Question: what share of Ga replaced by Al gives GaSb (zinc blende) a density of 5.6 g/cm³, within 0.1 g/cm³? The runs below use PBEsol as implemented in Quantum ESPRESSO. Runs are available at 0, 25, 50, 75 and 100 % and at no other settings.

My first run is at 50 %. It gives 4.9 g/cm³. That is too low, and one run does not show which way to go, so I try 75 %. It gives 4.6 g/cm³. Wrong direction. I switch to 0 % on the other side and get 5.6 g/cm³. This meets the target within the tolerance, which ends the search after three runs.